The search covers 10 crystals with the cubic perovskite structure, of which one with an elastic constant C12 of 15.3 GPa, to within 2.0 GPa, is required. Each candidate is calculated individually with PET-OMat-S in UPET.

The candidates, together with their formation energies from earlier calculations, are listed below.

```
candidate,formation energy (eV/atom)
SrAuH3,-0.308
PrFeS3,-0.938
LuFeTe3,-0.011
TlGeI3,-0.508
YTiS3,-1.260
RbPbBr3,-1.377
RbGeBr3,-1.196
CsSnBr3,-1.371
CsPbBr3,-1.440
CsCdBr3,-1.379
```

Previous results for crystals with the cubic perovskite structure indicate that the elastic constant C12 is mostly higher where the formation energy is higher. This relation informs the selection.

The search begins with PrFeS3, whose elastic constant C12 is calculated to be 64.8 GPa. Since the value exceeds the target, the next candidate should have a lower formation energy. The choice falls on CsCdBr3 (−1.379 eV/atom), which gives 15.6 GPa. Accordingly, this is the crystal that was looked for, and no further candidates need be examined.